### Searching over the pressure for a target volume per atom in NiAsSe (P2_13)

This section shows how the pressure needed for a volume per atom of 15.274 Å³ in NiAsSe (P2_13) can be found by calculation. We accept a deviation of 0.100 Å³ and use rSCAN in VASP. Only the settings 0, 4, 8 and 16 GPa are available for the calculations.

A first calculation is made at 0 GPa. The result is 16.594 Å³. The value so far is too high. We know that pressure lowers the volume per atom, so the next setting to try is 4 GPa. It gives 16.031 Å³. A straight line through the last two results reaches the target at about 9.4 GPa. The nearest available setting is 8 GPa, which gives 15.569 Å³. We moved the right way, but not far enough. The next run is therefore at 16 GPa, further on, and gives 14.827 Å³. At this stage we have tried the neighbouring settings 8 GPa and 16 GPa. The target of 15.274 Å³ lies between their results, but neither falls within the tolerance, so the search stops here. The nearest result belongs to 8 GPa and equals 15.569 Å³. A linear estimate places the target at roughly 11.2 GPa.